This page records a search among 17 crystals that contain caesium for a refractive index of 1.454 (tolerance 0.030). Calculations were done one by one with PBEsol in Quantum ESPRESSO.

From earlier calculations I have the band gap for every candidate:

<table>
<tr><th>candidate</th><th>structure</th><th>band gap (eV)</th></tr>
<tr><td>CsRbSnCl6</td><td>F-43m</td><td>2.5</td></tr>
<tr><td>CsRbGe2Br6</td><td>Pm</td><td>3.0</td></tr>
<tr><td>Cs2AgSbCl6</td><td>Fm-3m</td><td>1.1</td></tr>
<tr><td>Cs2LaAgCl6</td><td>Fm-3m</td><td>3.6</td></tr>
<tr><td>Cs2TeBr6</td><td>Fm-3m</td><td>1.9</td></tr>
<tr><td>CsK3Cl4</td><td>Pm-3m</td><td>4.6</td></tr>
<tr><td>CsNbF6</td><td>R-3</td><td>5.6</td></tr>
<tr><td>Cs2NaLaCl6</td><td>Fm-3m</td><td>5.1</td></tr>
<tr><td>CsF</td><td>rock salt</td><td>5.4</td></tr>
<tr><td>CsHF2</td><td>I4/mcm</td><td>6.6</td></tr>
<tr><td>Cs3LiF4</td><td>Pm-3m</td><td>4.3</td></tr>
<tr><td>Cs2TiAg2S4</td><td>P4_2/mcm</td><td>1.4</td></tr>
<tr><td>Cs2HgTe</td><td>Heusler</td><td>1.7</td></tr>
<tr><td>Cs3NaI4</td><td>Pm-3m</td><td>3.2</td></tr>
<tr><td>Cs2NaYBr6</td><td>Fm-3m</td><td>4.2</td></tr>
<tr><td>CsCu2I3</td><td>Cmcm</td><td>1.8</td></tr>
<tr><td>Cs2BrF</td><td>Heusler</td><td>4.8</td></tr>
</table>

I chose the next candidate using a trend from earlier results for crystals that contain caesium: where the band gap is larger, the refractive index is mostly lower.

I started with Cs2LaAgCl6, which gives 1.808.

Above the target, so I went to a larger band gap. CsNbF6 (5.6 eV) gives 1.493.

To bring the value down I chose CsHF2, with a larger band gap (6.6 eV). It gives 1.470.

This crystal fits the target within the tolerance, and I stopped the search after three runs.